We need the shear strain between [0001] and [11-20] that brings the Fermi velocity of Cd (hcp) to 12.837 ×10⁵ m/s, within 0.003 ×10⁵ m/s. Runs are made with PBEsol in SIESTA 5.4.2. The run grid is fixed at 0, +1.5, +3 and +4.5 %. Points between these settings cannot be run.

Start at 0 %. Result: 13.058 ×10⁵ m/s. The first run used a setting at the end of the range. Its result was too high. Only settings on one side remain. The next run uses +3 %. It gives 12.845 ×10⁵ m/s.

Moving the right way, but not yet there. Next run: +4.5 %. It gives 12.838 ×10⁵ m/s. That meets the target of 12.837 ×10⁵ m/s within the tolerance. No further runs are needed.